Calculations with PBEsol in Quantum ESPRESSO are used to answer one question: at which strain along [0001] under uniaxial stress does BaSrAu10 (P6/mmm) reach a density of 14.483 g/cm³, within 0.003 g/cm³? Not every setting can be computed. The runs are limited to -1.6, -0.8, 0, +0.8 and +1.6 %.

At -0.8 %, the starting point, the value comes out as 14.476 g/cm³.

Here the result is too low. Since stretching a crystal usually lowers its density, we can tell where to look rather than guess. The next run uses -1.6 %, and it yields 14.483 g/cm³. That value is near enough to the target, so we stop after two runs.